**Screening of crystals of space group C2/m that contain oxygen for a given minimum direct gap**

Calculations with G0W0@HSE06 in VASP are used to find which of 9 crystals of space group C2/m that contain oxygen has a minimum direct gap of 3.030 eV to within 0.100 eV, treating one candidate at a time. The crystal structures had been relaxed with HSE06 beforehand. The mean atomic mass is already known for each candidate and is listed in the following table.

```
candidate	mean atomic mass (u)
ScAlIn2O6	39.76
Ta2O5	63.13
Ba2TaBiO6	76.06
Y2ScAlO6	34.57
NbAlO4	30.65
ZrHf2TiO8	52.01
ScAlGa2O6	30.74
La2ScAlO6	44.58
KTlO	86.49
```

Earlier results show a trend for crystals of space group C2/m that contain oxygen: those with a higher mean atomic mass mostly have a smaller minimum direct gap. Candidates are chosen with this in mind.

The first calculation concerns NbAlO4. Its minimum direct gap comes out at 6.482 eV.

This is above the target, so a crystal with a higher mean atomic mass is taken next. The choice is Ba2TaBiO6, whose mean atomic mass is 76.06 u, and it gives 3.910 eV.

To bring the result down, a candidate with a higher mean atomic mass is needed. The next calculation is for KTlO, with a mean atomic mass of 86.49 u, and gives 2.978 eV.

The result matches the target of 3.030 eV within the tolerance, so this crystal is the one sought, found after three runs.